**Picking one of the crystals of space group P3m1 by its effective hole mass**

Among 10 crystals of space group P3m1, we want one whose effective hole mass is 0.090 mₑ, within 0.020 mₑ. The effective hole mass comes from PW91 calculations in GPAW 26.7.0, one crystal at a time.

The table below shows the minimum direct gap for each candidate. These values come from earlier calculations.

| candidate | minimum direct gap (eV) |
|---|---|
| Ga4As3P | 0.37 |
| YScAlN3 | 1.56 |
| Mg4TeSeS2 | 1.43 |
| ZnSn2SeS2 | 1.70 |
| HfSiC2 | 0.96 |
| ScAlGaN3 | 2.10 |
| ScAlInN3 | 2.25 |
| ZrSiC2 | 0.81 |
| YAl3Ga2N6 | 2.26 |
| GaBP2 | 0.88 |

Earlier results for crystals of space group P3m1 show a pattern. Those with a larger minimum direct gap mostly have a larger effective hole mass. This guides our choice.

We start with ScAlGaN3. Its effective hole mass comes out as 0.694 mₑ. Too high. We move to a smaller minimum direct gap and choose ZrSiC2, whose minimum direct gap is 0.81 eV. The result is 0.847 mₑ. For ZrSiC2, the value went the wrong way. The rule of thumb does not hold here. The minimum direct gap is not the only factor. The search goes on. Since the result exceeds the target, the next choice is Ga4As3P, whose minimum direct gap of 0.37 eV is smaller. It yields 0.076 mₑ. This matches the target of 0.090 mₑ. The search ends here.